The aim of this part of the work was to locate the biaxial strain in the (10-10) plane for which the mean nearest-neighbour distance of TiO2 (P6_222) equals 1.813 Å within a tolerance of 0.001 Å. The calculations were carried out with optB88-vdW in CP2K 2026.2. Since runs are possible only at -2, -1, 0, +1 and +2 %, the answer is restricted to these values.

At 0 %, the initial run gives 1.819 Å. It is known that stretching a crystal usually moves its atoms apart. As the current result was too high, this pointed to -2 % as the next setting, and the run there gave 1.813 Å. This is close enough to the target of 1.813 Å to fall within the tolerance, which ended the search.